At what pressure does Rb2SnBr6 (Fm-3m) reach a band gap of 0.82 eV, to within 0.02 eV? I run PBEsol calculations in VASP 6.6.1 to answer that. Keep in mind that the setup allows 0, 1, 2, 3 and 4 GPa and nothing else.

I start at 0 GPa and get 1.12 eV.

The first run was made at an extreme of the available settings, and the value obtained was too high. Only the settings on one side therefore remain, and 1 GPa is taken next. It gives 0.94 eV.

A straight line through the last two results points to about 1.7 GPa. I run 2 GPa, the closest setting available, and it gives 0.83 eV.

This meets the target 0.82 eV within the tolerance, so no further runs are needed.